### Setting the electron affinity of LiBiBr2Cl2 (Cmmm) by varying the number of layers

At which number of layers does the electron affinity of LiBiBr2Cl2 (Cmmm) reach 4.03 eV, within 0.02 eV? Calculations with PBEsol+D3(BJ) in SIESTA 5.4.2 answer this. Runs can only be done at 1, 2, 3 and 5 layers. Nothing in between is available.

We start at 5 layers and obtain 4.20 eV.

With the first run at an extreme setting giving too high a value, there was only one way to go, and 2 layers was run next, giving 4.02 eV.

This meets the tolerance, which ends the search after two runs.